Search among crystals of space group R3m that contain antimony for a target density

The question is which of 14 crystals of space group R3m that contain antimony has a density of 8.51 g/cm³, within 0.20 g/cm³. The density is calculated for one candidate at a time with PET-OMAD-S in UPET. For each candidate, the mean atomic mass is known beforehand. These values are listed here.

```
candidate    mean atomic mass (u)
ScAlSb2                     78.86
K4ZnSbAs                    59.78
Ga3Sb2P5                    60.76
Al2SbAs                     62.66
AlIn4Sb3As2                100.14
Ga3B2SbAs4                  65.22
GaInBiSb                   128.82
AgSbTeSe                   109.05
BiSb                       165.37
GaSbP6                      47.17
ZnSiSb2                     84.25
Ga8Bi2SbP5                  78.27
In3Au2Sb                   143.36
SbAs                        98.34
```

For crystals of space group R3m that contain antimony, earlier results indicate that the density is mostly higher when the mean atomic mass is higher. This trend was applied when selecting candidates. For GaSbP6, the first candidate, a density of 4.16 g/cm³ is calculated. Since the value is too low, a higher mean atomic mass is looked for. GaInBiSb (128.82 u) is chosen and gives 6.46 g/cm³. The value lies below the target, and a candidate with a higher mean atomic mass is taken: BiSb (165.37 u), which gives 8.51 g/cm³. Since the result lies within the tolerance of the target, the search among the crystals is ended here, after three runs.